For BiSb3Te6 (R3m), we look for the biaxial strain in the (0001) plane that brings the in-plane stress to 0.36 GPa, allowing a deviation of 0.07 GPa, and we do so by running LDA calculations in SIESTA. Here the choice is limited: a run can be performed at -1, -0.5, +0.5 and +1 %, and at no other setting.

Our first run is made at −1 % and returns −0.76 GPa. To correct a value that is too low, we use the fact that more stretching needs more tensile stress. It points to +0.5 % as the next setting, for which we find 0.35 GPa. This meets the target of 0.36 GPa within the tolerance, which brings the search to an end.